Formation energy across crystals that contain lutetium: search for a target value

Sought here is a crystal among 13 crystals that contain lutetium with a formation energy of -0.83 eV/atom, within 0.10 eV/atom. Values come from SevenNet-0 in SevenNet 0.13.0, one candidate at a time.

The volume per atom of each candidate is known from earlier calculations, as listed below.

\begin{tabular}{lrr}
\hline
candidate & structure & volume per atom (Å³) \\
\hline
LuTaO4 & Pc & 12.3 \\
LuScPCl & R3m & 19.8 \\
LaLuAl2O6 & P-3m1 & 12.5 \\
Lu2VAsS8 & I-4m2 & 24.0 \\
LuYO3 & P-3m1 & 13.3 \\
CsLuC2O6 & C2/c & 16.0 \\
LuTaSe4 & P-4m2 & 23.3 \\
NaLi2Lu3Rh3Sb3 & Imm2 & 18.4 \\
LaLuO3 & Imma & 14.9 \\
Lu2GaPt8Sb & R3m & 18.4 \\
LuAuSn & P6\_3mc & 23.4 \\
LuPb2AsO6 & P4/mmm & 13.8 \\
Lu2ScAlO6 & P4/mmm & 11.3 \\
\hline
\end{tabular}

Earlier results for crystals that contain lutetium show that those with a larger volume per atom mostly have a higher formation energy. This guides the choice.

1. The first candidate is LuScPCl, and its formation energy comes out as -1.55 eV/atom.
2. Since the result falls short of the target, LuAuSn follows, with a larger volume per atom of 23.4 Å³, and yields -0.77 eV/atom.

The search ends here, after two runs: this crystal meets the target, -0.83 eV/atom.